Problem: find a crystal among 12 crystals that contain oxygen with a band gap of 0.825 eV, within 0.200 eV. Method: calculate the band gap with HSE12s in VASP 6.6.1, candidate by candidate. The structures used here come from an earlier relaxation with HSE06. Each candidate's mean atomic mass is already available, as the table shows.

| candidate | mean atomic mass (u) |
|---|---|
| Sr3SiO (Pnma) | 61 |
| SnO2 (Fd-3m) | 50 |
| SnO2 (fluorite) | 50 |
| SnO2 (Pa-3) | 50 |
| SiO2 (P6_3/mmc) | 20 |
| SnSiO4 (F-43m) | 35 |
| Si3SnO8 (P3m1) | 28 |
| KTlO (C2/m) | 86 |
| SiSn3O8 (P3m1) | 43 |
| SnSiO4 (P6_3mc) | 35 |
| SnO2 (rutile) | 50 |
| SrGeTeO6 (P312) | 43 |

Earlier results for crystals that contain oxygen show that those with a higher mean atomic mass mostly have a smaller band gap. This guides the choice.

For the first candidate, SnO2 (Pa-3), the calculation gives 3.042 eV.

To bring the value down, we pick a crystal whose mean atomic mass is higher: Sr3SiO, at 61 u. The result is 0.694 eV.

No further crystals need to be checked, since this one is within the tolerance of the target.